This workflow searches for the biaxial strain in the (11-20) plane that brings the mean nearest-neighbour distance of ZnS (P6_3mc) to 2.366 Å (tolerance 0.002 Å). Each run is a MACE-MPA-0 calculation in MACE. The workflow supports runs at the following settings only: -2.4, -1.2, 0, +1.2 and +2.4 %.

We start at 0 %, which gives 2.359 Å.
Because stretching a crystal usually moves its atoms apart and the current value is too low, the workflow selects +2.4 % as the next setting. It returns 2.373 Å.
A linear estimate from the last two results puts the target at roughly +1.2 %, so the next run is at +1.2 %. It gives 2.366 Å.
This meets the target of 2.366 Å within the tolerance, which concludes the search.